Biaxial strain in the (001) plane needed to reach a target effective hole mass in Si3GeO8 (C2)

We look for the biaxial strain in the (001) plane at which the effective hole mass of Si3GeO8 (C2) equals 2.37 mₑ, allowing a tolerance of 0.01 mₑ. The answer comes from calculations with LAK in VASP 6.6.1. Before these calculations, the structures had been relaxed with another method, r2SCAN. Keep in mind that runs exist only for -1, 0, +1 and +2 %, so the answer must be one of these settings.

A first calculation at +1 % yields 2.42 mₑ.

Too high so far. A second point is needed to see the direction, and the run at +2 % gives 2.37 mₑ.

That result is close enough to the target of 2.37 mₑ, and no further runs are needed.